The question here is at which shear strain between [010] and [100] the mean nearest-neighbour distance of Ni3Pt (Cmmm) reaches 2.568 Å, within 0.002 Å. We answer it with MACE-MPA-0 calculations in MACE 0.3.16. The available settings for this search are 0, +1.5, +3 and +4.5 %, so the answer has to be taken from these alone.

The initial setting is 0 %, and it gives 2.581 Å. Since the value from the first run is too high and that run already used the end of the range, every remaining candidate lies on one side. The next candidate, +3 %, gives 2.554 Å. Based on a linear estimate through the last two runs, the target should lie at about +1.4 %. At +1.5 %, the nearest available setting, the result is 2.568 Å. The search is therefore complete after three runs.